## Target mean nearest-neighbour distance of KF (rock salt): determination of the thickness of a film with (001) faces

Calculations with PBEsol in VASP determine the thickness of a film with (001) faces at which the mean nearest-neighbour distance of KF (rock salt) comes to 2.6436 Å, within 0.0020 Å. The choice of setting is restricted to 5.3, 10.6, 15.9 and 21.2 Å.

The search begins at 5.3 Å, giving 2.6012 Å. With the first run at an extreme setting giving too low a value, the search can continue on one side only. It continues with 15.9 Å, which gives 2.6397 Å.

The change went the right way but not far enough. At 21.2 Å, further on, the result is 2.6437 Å. The target 2.6436 Å is met within the tolerance, which ends the search after three runs.